Search for Si5Ge4Sn (R3m): at what pressure is the volume per atom equal to 23.06 Å³, within 0.05 Å³? Each run is a GFN1-xTB calculation in tblite 0.8.0. Runs are available only at 0, 1, 2 and 4 GPa.

The first run is at 0 GPa. It gives 23.66 Å³. Current value: too high. It is known that pressure lowers the volume per atom. That points to 2 GPa, which gives 23.07 Å³. Result: 2 GPa, with 23.07 Å³. This meets the target.